The question addressed is which biaxial strain in the (010) plane gives Al2GaInO6 (Cm) a mean nearest-neighbour distance of 1.883 Å to within 0.002 Å. The answer comes from a series of PBEsol calculations in VASP 6.6.1. The available settings are 0, +1.5, +3 and +4.5 %, and runs at any other setting are not possible.

A first calculation at 0 % yields 1.850 Å. The value obtained so far is too low. Because stretching a crystal usually moves its atoms apart, the search moves to +1.5 %, which gives 1.861 Å. From the last two points, a linear estimate places the target at roughly +4.5 %. The run at +4.5 %, the closest setting on offer, returns 1.883 Å. The result is within the tolerance, so the workflow accepts it and stops the search.

All of these runs are collected in the following table, in the sequence in which they were carried out.

<table>
<tr><th>strain (%)</th><th>mean nearest-neighbour distance (Å)</th></tr>
<tr><td>0</td><td>1.850</td></tr>
<tr><td>1.5</td><td>1.861</td></tr>
<tr><td>4.5</td><td>1.883</td></tr>
</table>